For HfSi (Pnma), the shortest interatomic distance depends on the biaxial strain in the plane normal to [001]. The aim is a shortest interatomic distance of 2.405 Å, within 0.004 Å. We calculate it with PBEsol in the unnamed code. Only the settings -2.92, -2.01, 0 and +2.27 % can be computed. Values between them are not available.

We begin at +2.27 %. The result is 2.487 Å. So far the result is too high. It is known that stretching a crystal usually moves its atoms apart. The search therefore moves to −2.01 %. The value there is 2.419 Å.

On a linear estimate, the target lies at about −2.89 %. The nearest setting we can use is −2.92 %. There the value is 2.405 Å. The result is close enough to 2.405 Å. The search is complete after three runs.